This section follows a search for the pressure at which the lattice parameter a of Sb (Pm-3m) equals 2.995 Å within 0.005 Å, using r2SCAN in GPAW. It is worth keeping in mind that the runs are limited to a fixed set of settings, namely 0, 2, 4, 6 and 8 GPa.

The first run, at 0 GPa, gives 3.081 Å. As pressure usually shortens the lattice parameters, and the present value is too high, the search moves towards 4 GPa. With this setting we obtain 3.021 Å.

A straight line through the last two runs reaches the target at about 5.7 GPa. The nearest setting available is 6 GPa, which gives 2.997 Å. This agrees with the target within the tolerance, which concludes the search.